The task is to find the biaxial strain in the (001) plane at which the in-plane stress of Si2P2O (Cmc2_1) reaches -2.68 GPa, within 0.20 GPa. We answer this with PBE calculations in CP2K. The available settings are -2, -1, +1 and +2 %. Nothing in between can be computed.

The first setting is +1 %, which gives 1.18 GPa.

A value that is too high has to be corrected, and because more stretching needs more tensile stress, the correction means going to -2 %. That run gives -2.71 GPa.

That falls within the tolerance, so the search is finished.